# Screening crystals that contain nitrogen for a target band gap

We go through 12 crystals that contain nitrogen one at a time, computing the band gap with RPBE in Quantum ESPRESSO 7.5, until one lands within 0.1 eV of 4.1 eV. The structures come from an earlier relaxation with PBE, a different method from the one used here.

We already have the mean atomic mass of each candidate, listed here:

| candidate | structure | mean atomic mass (u) |
|---|---|---|
| Ti2N2O | Cmc2_1 | 28 |
| TaNbN2 | P-6m2 | 75 |
| Lu2ZrS2N2 | P-6m2 | 76 |
| ZrTiCrN3 | P3m1 | 39 |
| RbVCuN2 | P-4m2 | 46 |
| Sc2AlInN4 | P-4m2 | 36 |
| Sc3InN4 | Cmmm | 38 |
| ScGaBN3 | P3m1 | 28 |
| AlN | wurtzite | 20 |
| InN | wurtzite | 64 |
| Mg3Al2N4 | C2/c | 20 |
| ScGa2BN4 | Pm | 31 |

Among crystals that contain nitrogen, a higher mean atomic mass mostly goes with a smaller band gap, according to earlier results. The search uses this to pick candidates.

We start with TaNbN2 and get 0.0 eV.

Since the value is too low, we try AlN, which has a lower mean atomic mass (20 u). Result: 4.1 eV.

That matches 4.1 eV, and the search ends with this crystal after two runs.